The question is this. At what pressure does the mean nearest-neighbour distance of NiAg2Sn (Heusler) reach 2.7235 Å, within 0.0040 Å? We answer it with PBEsol calculations in VASP. The available settings are 0, 3, 6 and 12 GPa. No others can be run.

To begin, we take 0 GPa. This yields 2.7671 Å. The current value is too high. It is known that pressure usually brings the atoms closer together. This points towards 3 GPa, which gives 2.7453 Å. A linear estimate from the last two points puts the target near 6.0 GPa. We run at 6 GPa, the closest setting on offer, and get 2.7261 Å. The result falls within the tolerance. No further runs are needed.